Which biaxial strain in the (0001) plane gives Si3Sn (P3m1) an elastic constant C12 of 64 GPa? A deviation of up to 1 GPa is accepted. The elastic constant C12 is calculated with PBEsol in Quantum ESPRESSO. Runs are possible only at -2.4, -1.6, -0.8 and 0 %.

The first run, at 0 %, gives 53 GPa. The value from the first run is too low. That run used an extreme setting, so every remaining setting lies on one side. We try -1.6 % next and get 64 GPa. The target is 64 GPa, and this result lies within the tolerance. We stop here.